**Finding a crystal with a target maximum zone-centre phonon frequency without LO shift among crystals that contain tellurium**

Here the search runs over crystals, not settings: 13 crystals that contain tellurium, each calculated in turn with WC in SIESTA, until one has a maximum zone-centre phonon frequency without LO shift of 207 cm⁻¹ within 4 cm⁻¹. Earlier calculations give the mean nearest-neighbour distance of each candidate:

```
candidate,structure,mean nearest-neighbour distance (Å)
Cd2HgTe3,I-4m2,2.80
MgHg2TeSe2,Immm,2.83
HgPbTeSe,Pmm2,2.80
Ge2TeS,Pm,2.60
InTe,Pnnm,2.94
HfRuTe,half-Heusler,2.71
Ge4TeSe2S,Pmm2,2.69
GeTe,R3m,2.86
ZnPbTeSe,P3m1,2.66
SnTe,rock salt,3.17
ZnHgTeSe,P3m1,2.57
Zn4TeSe2S,Pmm2,2.42
Cd3Te2Se,I4/mmm,2.89
```

We can use a trend from earlier results: in crystals that contain tellurium, a larger mean nearest-neighbour distance usually comes with a lower maximum zone-centre phonon frequency without LO shift.

The first candidate is SnTe, with a maximum zone-centre phonon frequency without LO shift of 36 cm⁻¹. This lies below the target. A crystal with a smaller mean nearest-neighbour distance comes next, namely Ge4TeSe2S (2.69 Å), and the result is 227 cm⁻¹. From the last two results, a linear estimate gives a mean nearest-neighbour distance of about 2.74 Å. We take HfRuTe, the nearest remaining crystal at 2.71 Å, and get 208 cm⁻¹. That matches 207 cm⁻¹ closely enough, and we have found our crystal.